### Young's modulus of crystals of space group Imm2: screening for a target value

A crystal with a Young's modulus of 387.3 GPa (tolerance 10.0 GPa) is sought among 10 crystals of space group Imm2. Each candidate is calculated in turn, using PET-OMAD-S in UPET. Earlier calculations give the volume per atom of all candidates. They are collected in the following table.

| candidate | volume per atom (Å³) |
|---|---|
| Al4GaIn2Sb7 | 30.5 |
| Al3Sb2P | 25.8 |
| Ti5Mo2C3N4 | 9.6 |
| Cd5TeSe4 | 29.3 |
| In3As2P | 27.3 |
| Ga5SbAs4 | 23.8 |
| NbAs2PI2 | 26.4 |
| In5Sb3As2 | 31.9 |
| Si4Ge2SnC3 | 14.9 |
| HfTaWC3 | 11.0 |

For crystals of space group Imm2, a larger volume per atom has mostly been found together with a lower Young's modulus in earlier results. The next candidate was selected on this basis. The search begins with Al3Sb2P, which gives 79.8 GPa. This is too low, so a crystal with a smaller volume per atom is taken next: Ti5Mo2C3N4, with 9.6 Å³. It gives 393.5 GPa. The crystal sought is therefore this one. No further candidates were examined.